The task was to set the biaxial strain in the (001) plane so that Sr2ZrSnO6 (P4/m) had a band gap of 3.504 eV, within 0.020 eV. Calculations with AM05 in VASP answered it. Before these calculations, the structures were relaxed with PBEsol. The answer had to come from runs at -1, 0, +1 and +2 %. Those were the only settings allowed.

A first run at +2 % came out at 3.147 eV. The first run had used the setting at one end of the range. Its result was too low. Only settings on one side were left. The next was 0 %. It gave 3.389 eV. From the last two runs, a straight line gave about -1.0 %. We took -1 %, the closest available. It gave 3.499 eV. The target was 3.504 eV, and this result fell within the tolerance. The search ended.